## The minimum direct gap across crystals of space group Cm and how to hit a target

The aim here is to find, among 13 crystals of space group Cm, one with a minimum direct gap of 1.3 eV to within 0.1 eV. Each candidate is calculated in turn using PBE in VASP. For reference, the following table lists the mean nearest-neighbour distance of each candidate, taken from earlier calculations.

| candidate | mean nearest-neighbour distance (Å) |
|---|---|
| MgSnBi2O6 | 2.0510 |
| ZnSn2PbO6 | 2.0564 |
| Y2ScInN4 | 2.3206 |
| Na3Tl2Ag3Se4 | 2.7649 |
| Si4Ge | 2.3755 |
| Al3Ga3In2N8 | 1.9474 |
| Al2Ga2As3P | 2.4346 |
| SrZrO3 | 2.1235 |
| Rb4Si2GeCS2 | 2.5608 |
| YGa3N4 | 2.0018 |
| AlGa4P5 | 2.3824 |
| CuAg2TeS3Br | 2.4106 |
| Al3Ga2Sb3As2 | 2.5643 |

Among crystals of space group Cm, earlier results indicate that the mean nearest-neighbour distance and the minimum direct gap tend to move in opposite directions. This is used to guide the choice. The search opens with Na3Tl2Ag3Se4, and its minimum direct gap is 1.1 eV. The last result is too low, which points to a crystal with a smaller mean nearest-neighbour distance. For Al3Ga2Sb3As2, with 2.5643 Å, we get 0.4 eV. Contrary to expectation, Al3Ga2Sb3As2 takes us further from the target. The mean nearest-neighbour distance is evidently not the whole story, and the search continues. Since the result is below the target, the next candidate should have a smaller mean nearest-neighbour distance. We pick Y2ScInN4 (2.3206 Å), which gives 1.4 eV. It therefore matches the target of 1.3 eV, and the search is complete.